### Selecting from crystals that contain tin by effective electron mass

Using VASP with SCAN, candidates from 8 crystals that contain tin are calculated one by one until one has an effective electron mass of 0.456 mₑ within 0.010 mₑ. Structures used here were relaxed beforehand with r2SCAN.

The band gap of each candidate is known from earlier calculations, as listed below.

\begin{tabular}{lrr}
\hline
candidate & structure & band gap (eV) \\
\hline
K2SnAs2 & Ibam & 1.2 \\
SrTi2SnO6 & Amm2 & 2.1 \\
HgSnH2O4 & Pmc2\_1 & 0.5 \\
HfZn4SnO8 & P2/m & 2.2 \\
SnAs2H5CI3 & Amm2 & 0.9 \\
SnSiO4 & Pmma & 3.0 \\
Rb2SnAs2 & Ibam & 1.1 \\
GeSn3O8 & P312 & 2.8 \\
\hline
\end{tabular}

For crystals that contain tin, a larger band gap has mostly gone with a larger effective electron mass in earlier results. The choice is guided by that.

Starting with HfZn4SnO8 gives 0.270 mₑ.

That is too low, so a crystal with a larger band gap is next: SnSiO4, whose band gap is 3.0 eV. It gives 0.541 mₑ.

Drawing a straight line through the last two points suggests a band gap of roughly 2.7 eV, so GeSn3O8 (2.8 eV) is next. It gives 0.456 mₑ.

This crystal is the one sought, matching 0.456 mₑ. The search ends after three runs.